The aim is to determine the strain along [010] under uniaxial stress at which the volume per atom of Al2Ga3InN6 (Cm) reaches 11.753 Å³ to within 0.009 Å³. The question is addressed through calculations with r2SCAN in the unnamed code. Runs were possible at -1, 0, +1 and +2 % only, and the discussion below is confined to these settings.

As a starting point, the calculation at 0 % gives 11.692 Å³. At +2 %, the calculation gives 11.806 Å³. This setting was selected because the preceding value was too low and because stretching a crystal usually gives it more volume. A straight line through the last two results reaches the target at about +1.1 %. The nearest available setting is +1 %, which gives 11.750 Å³. This is sufficiently close to the target value of 11.753 Å³, and the search ends here.